# Finding the biaxial strain in the (001) plane that gives Ta (bcc) a chosen c-axis product of resistivity and mean free path

The question is: what biaxial strain in the (001) plane brings the c-axis product of resistivity and mean free path of Ta (bcc) to 4.25 ×10⁻¹⁶ Ω m², to within 0.01 ×10⁻¹⁶ Ω m²? The calculations use r2SCAN in the unnamed plane-wave code. The available settings are -1, -0.5, +0.5 and +1 %. Values between them cannot be run.

At -0.5 %, the first run gives 4.40 ×10⁻¹⁶ Ω m². The value is above the target. With only one run we cannot tell which way to move, so we try -1 %. The result is 4.45 ×10⁻¹⁶ Ω m². A linear estimate from the last two runs puts the target near +1.00 %. We use the closest available setting, +1 %. It gives 4.20 ×10⁻¹⁶ Ω m². A straight line through the last two runs reaches the target at about +0.60 %. The nearest available setting is +0.5 %, and it gives 4.25 ×10⁻¹⁶ Ω m². The run at +0.5 % gives 4.25 ×10⁻¹⁶ Ω m² and meets the target. In total, four runs were made.